The question is at which pressure the shortest interatomic distance of Mg (hcp) reaches 3.143 Å, within 0.010 Å. I answered it with PBEsol calculations in the unnamed code. Runs are only possible at -2, -1, 0, 0.9, 2.1, 4.5, 9, 15, 22.5 and 30 GPa, so I'll stick to those.

First I tried 0 GPa. That gives 3.167 Å. So far the value is too high. We know that pressure usually brings the atoms closer together, so the next setting I tried was 2.1 GPa. It gave 3.115 Å. The straight line through the last two results hits the target around 0.97 GPa. The closest setting is 0.9 GPa, and that gives 3.143 Å. That falls inside the tolerance, and the search took three runs in total.